Search for the pressure at which Cu3Au4PdSn4 (C2/m) reaches a set lattice parameter b

Aim: the pressure that brings the lattice parameter b of Cu3Au4PdSn4 (C2/m) to 13.036 Å, within 0.006 Å. Method: PBEsol in SIESTA 5.4.2. The protocol allows runs at 0, 1.5, 3 and 6 GPa and at no other settings.

Run 1 is at 0 GPa. It gives 13.071 Å.

The last run left the value too high. Given that pressure usually shortens the lattice parameters, the next setting should be 1.5 GPa. With it I get 13.036 Å.

This is close enough to 13.036 Å, so no further run is needed.